Our goal here: a volume per atom of 14.478 Å³ for PbZrO3 (P4mm), within 0.030 Å³, by choosing the right biaxial strain in the (001) plane. All runs are done with PET-MAD-S 1.6 in UPET. The available settings are -2, -1, 0, +1 and +2 %. Nothing in between can be computed.

Our starting point is +1 %, with a result of 14.749 Å³. We know that stretching a crystal usually gives it more volume. With the current value too high, that points towards -1 %, and the run there gives 14.469 Å³. That falls within the tolerance, so the search is finished.